Finding the biaxial strain in the (0001) plane at which AlGa3O6 (R3) attains a chosen volume per atom

Using PBE in the unnamed plane-wave code, I searched for the biaxial strain in the (0001) plane at which the calculated volume per atom of AlGa3O6 (R3) equals 9.850 Å³ to within 0.030 Å³. Calculations can be carried out only at the following settings: -2, -1, 0, +1 and +2 %.

I began at +2 % and obtained 9.987 Å³. The value obtained so far was too high. Since stretching a crystal usually gives it more volume, I chose +1 % as the next setting, which gave 9.852 Å³. This is close enough to 9.850 Å³ to fall within the tolerance, so no further runs were needed.